**Which of the crystals of space group Imm2 has the wanted density of states near the Fermi level**

Here is how I searched 11 crystals of space group Imm2 for a density of states near the Fermi level of 0.64 states/eV per atom, within 0.03 states/eV per atom. The runs used revTPSS in VASP 6.6.1, one candidate at a time. I didn't relax the structures with the method used here. They had been relaxed with PBEsol beforehand. Each candidate's mean atomic mass was already available:

| candidate | mean atomic mass (u) |
|---|---|
| ZrHfNb2W2 | 137.2 |
| Hf2Ti2TaN5 | 70.4 |
| Si2Ge3C | 47.7 |
| Ge2Sn3Pb | 118.1 |
| K2OsBr2Cl4 | 63.3 |
| ZrHfRe2W2 | 168.3 |
| CoAg3 | 95.6 |
| FeCoPd | 73.7 |
| BaSrCuO3 | 56.1 |
| Al3Co | 35.0 |
| Nb2PbS | 106.3 |

Earlier results help here. For crystals of space group Imm2, those with a higher mean atomic mass mostly show a higher density of states near the Fermi level. So the mean atomic mass guides the search.

1. The first run was for Si2Ge3C. It gave a density of states near the Fermi level of 0.09 states/eV per atom.
2. That is too low, so I picked a crystal with a higher mean atomic mass: Ge2Sn3Pb, at 118.1 u. It gave 0.11 states/eV per atom.
3. The value was too low, so the next candidate needed a higher mean atomic mass. ZrHfRe2W2 has 168.3 u. Its result was 0.63 states/eV per atom.

That matches 0.64 states/eV per atom within the tolerance. This is the one. It took three runs.